# Screening crystals of three elements for a target density

Runs with MACE-MPA-0 in MACE 0.3.16 are made on 16 crystals of three elements, one candidate at a time, to find one with a density of 8.65 g/cm³ to within 0.40 g/cm³. The mean atomic mass of every candidate is already known and is listed below.

| candidate | structure | mean atomic mass (u) |
|---|---|---|
| InAgAu2 | F-43m | 154 |
| YInN2 | R-3m | 58 |
| TiCoSb | half-Heusler | 76 |
| ScAlN2 | R-3m | 25 |
| RuWN | I-4m2 | 100 |
| MgSnN2 | Ima2 | 43 |
| AlGaFe2 | P4/mmm | 52 |
| TiIrO4 | Cmmm | 51 |
| VW2N3 | Immm | 77 |
| Li6NiCl8 | Fm-3m | 26 |
| MgZn2O3 | Cmc2_1 | 34 |
| Mg3CdO4 | P-43m | 31 |
| Ba4Se3S5 | P1 | 79 |
| CoNi6Cu | P4/mmm | 59 |
| TiTa3C4 | C2/m | 80 |
| MgCoO2 | Ama2 | 29 |

As a guide: in earlier results for crystals of three elements, a higher mean atomic mass usually came with a higher density.

We begin with ScAlN2. Its density is calculated as 4.16 g/cm³. As the result is below the target, the next candidate should have a higher mean atomic mass. CoNi6Cu, at 59 u, comes out at 8.90 g/cm³. That is the one. Two runs in all.